At what strain along [001] under uniaxial stress does the volume per atom of Nb3Co3Ru5Mo (Pmm2) reach 14.355 Å³, to within 0.005 Å³? We answer this with MACE-MPA-0 calculations in MACE. Calculations are available only at -1, 0, +1 and +2 %, so the answer has to be one of these settings.

The search opens with a run at 0 %, which gives 14.283 Å³. At present the result is too low. We know that stretching a crystal usually gives it more volume, and this points towards +2 %. That setting gives 14.358 Å³. We have thus reached 14.355 Å³ within the tolerance, and the search finishes here. Interpolation between the calculated points puts the setting for exactly 14.355 Å³ at about +1.92 %.